At which biaxial strain in the (100) plane does the band gap of Zn2GaCuTe4 (I-42m) reach 1.004 eV, within 0.008 eV? r2SCAN calculations in the unnamed code answer this. Only the settings -1.6, -0.8, 0, +0.8 and +1.6 % can be computed.

The search starts at 0 %, which gives 1.131 eV. This is too high, and a single run does not show which way to go. A second run at -1.6 % gives 1.161 eV. The direction was wrong. At +0.8 %, on the other side, the value is 1.086 eV. Still short of the target after a step in the right direction. Going on to +1.6 % gives 1.009 eV. That result meets the target of 1.004 eV within the tolerance. The search stops after four runs.